Adjustment of thickness of a hydrogen-capped film with (10-10) faces to set the minimum direct gap of SiC (wurtzite)

The aim was to find the thickness of a hydrogen-capped film with (10-10) faces at which the minimum direct gap of SiC (wurtzite) reached 3.57 eV, within 0.03 eV. This was answered with LDA calculations in CP2K. No runs were possible between or beyond the listed settings, which were 5.4, 8, 10.7 and 13.4 Å.

At 8 Å, the first run gave 3.22 eV. Too low so far. One run alone could not show the direction, and a second was made at 10.7 Å, with 3.06 eV. The step had led away from the target, and a run on the other side at 5.4 Å gave 3.58 eV. This was close enough to 3.57 eV, and the search was closed after three runs.